Here is a search problem. Which of these 8 crystals of space group P-3c1 has a Young's modulus of 70.9 GPa to within 1.0 GPa? We answer it with MACE at the MACE-MPA-0 level, one candidate after another. Earlier calculations give the formation energy for each candidate, as listed here.

| candidate | formation energy (eV/atom) |
|---|---|
| CaIn2Si2O8 | -2.5238 |
| BaSc2Si2O8 | -3.2943 |
| Sc2CdSi2O8 | -2.9169 |
| MgSc2Si2O8 | -3.1564 |
| Mg4Ta2S9 | -1.1146 |
| CaSc2Si2O8 | -3.2785 |
| Mg4Ta2Se9 | -0.8865 |
| CaGa2Si2O8 | -2.7066 |

Among crystals of space group P-3c1, a higher formation energy has mostly gone with a lower Young's modulus in earlier results, which tells us where to look. Our first calculation is for Mg4Ta2S9, and it gives a Young's modulus of 44.4 GPa. Since the result is too low, CaGa2Si2O8 comes next. Its formation energy of -2.7066 eV/atom is lower. The calculation gives 105.7 GPa. Since the result exceeds the target, the next candidate has a higher formation energy. This is CaIn2Si2O8 (-2.5238 eV/atom), which gives 71.4 GPa. That matches the target of 70.9 GPa, so the search ends with this crystal.